# Which of the crystals of the CdI2 type has the wanted elastic constant C33?

Here it is shown how one of 9 crystals of the CdI2 type can be found with an elastic constant C33 within 10 GPa of 265 GPa. Each calculation is made with r2SCAN in the unnamed plane-wave code and covers a single candidate.

From earlier calculations, the formation energy is already available for every candidate. These values are shown below.

| candidate | formation energy (eV/atom) |
|---|---|
| NbMo2 | -0.09 |
| TiMo2 | -0.12 |
| Nb2C | -0.62 |
| Ta2Nb | 0.00 |
| TiW2 | -0.07 |
| Li2F | -1.99 |
| Ag2F | -0.85 |
| NbRe2 | -0.07 |
| SrSi2 | -0.42 |

Among crystals of the CdI2 type, a higher formation energy has mostly been found together with a higher elastic constant C33 in earlier results. The search is guided by this rule.

1. The calculation is first made for TiW2, giving 345 GPa.
2. The result lies above the target. For this reason SrSi2 is taken next, as its formation energy is lower (-0.42 eV/atom). A value of 78 GPa is obtained.
3. From the last two results, a straight line suggests a formation energy of about -0.17 eV/atom. The candidate closest to this is TiMo2, with -0.12 eV/atom, and a value of 259 GPa is found.

With this crystal the target is reached, so no further candidates need to be calculated.